# Search for a target formation energy among crystals of space group Amm2

The aim is to identify, among 13 crystals of space group Amm2, a crystal whose formation energy is -0.572 eV/atom to within 0.100 eV/atom. Candidates are calculated one after another with WC using SIESTA 5.4.2. For reference, the mean nearest-neighbour distances of the candidates, taken from earlier calculations, are as follows.

```
candidate,mean nearest-neighbour distance (Å)
VTlF8,1.92
Ag2AuPd3,2.79
Ta3VS10,2.24
AlGa7Au4,2.64
KLaHf2O6,2.19
TaTlF8,2.00
AlGa7Ag4,2.64
NbV3O10,1.73
Ta3VSe10,2.36
BaZr2PbO6,2.18
ZrHfCo4SiGe3,2.38
NbTlF8,2.01
CaZn3O4,1.98
```

The search draws on a tendency seen in earlier results for crystals of space group Amm2, where those with a larger mean nearest-neighbour distance mostly also have a higher formation energy.

1. The first calculation, for Ag2AuPd3, yields -0.038 eV/atom.
2. The value is above the target. Next comes a crystal with a smaller mean nearest-neighbour distance: AlGa7Au4, at 2.64 Å. Its result is -0.241 eV/atom.
3. A linear estimate from the last two results places the target near a mean nearest-neighbour distance of 2.40 Å. The closest remaining candidate is ZrHfCo4SiGe3, at 2.38 Å, which yields -0.547 eV/atom.

The search therefore ends with this crystal, having required three runs in total.